## Which of the crystals that contain molybdenum has the wanted Debye temperature?

Which of 11 crystals that contain molybdenum has a Debye temperature of 199.87 K, to within 10.00 K? We calculate the Debye temperature for one candidate at a time, using SevenNet-l3i5 in SevenNet.

For each candidate, the mean nearest-neighbour distance has been calculated before, and we gather these values in the table below.

| candidate | structure | mean nearest-neighbour distance (Å) |
|---|---|---|
| TiCo4Mo | F-43m | 2.48 |
| HfMoSiC | R3m | 2.31 |
| TiMo3 | P2/m | 2.69 |
| CrMoC2 | Pmm2 | 2.09 |
| TiMo2C3 | P-6m2 | 2.17 |
| Ta3Mo2 | Fmmm | 2.75 |
| HfNbCo4Mo2Si4 | Pm | 2.39 |
| NbMoN2 | P3m1 | 2.20 |
| TaWMoAsP2 | Cm | 2.49 |
| ZrNb2Co7Mo3 | R3m | 2.49 |
| Hf2NbMoN4 | I-4m2 | 2.21 |

Earlier results for crystals that contain molybdenum show that mean nearest-neighbour distance and Debye temperature mostly move in opposite directions, so that a larger mean nearest-neighbour distance tends to go with a smaller value of Debye temperature. We use this to guide the choice among the candidates.

1. The search opens with HfNbCo4Mo2Si4, whose Debye temperature is 423.40 K.
2. We are above the target and therefore move to a larger mean nearest-neighbour distance. For TiMo3, at 2.69 Å, we find 280.85 K.
3. The value lies above the target, so the next candidate should have a larger mean nearest-neighbour distance. We take Ta3Mo2, with 2.75 Å, and obtain 194.83 K.

This crystal is therefore the one we were looking for.